**The biaxial strain in the (010) plane at which MgCdF4 (Cmmm) reaches a target band gap**

We sought the biaxial strain in the (010) plane at which the band gap of MgCdF4 (Cmmm) reaches 6.521 eV, within 0.030 eV, using HSE06 calculations in VASP 6.6.1. The crystal structures had been relaxed beforehand with a different method, PBEsol. The accessible settings are restricted to -3, -1.5, 0, +1.5 and +3 %.

The starting point was 0 %, which gave 6.390 eV.

Since one run alone gives no direction and the value was too low, a second run followed at -1.5 %. It yielded 6.533 eV.

This lies within the tolerance of the target value. No further runs are needed.

Between the runs, the value of 6.521 eV would be reached at roughly -1.37 %.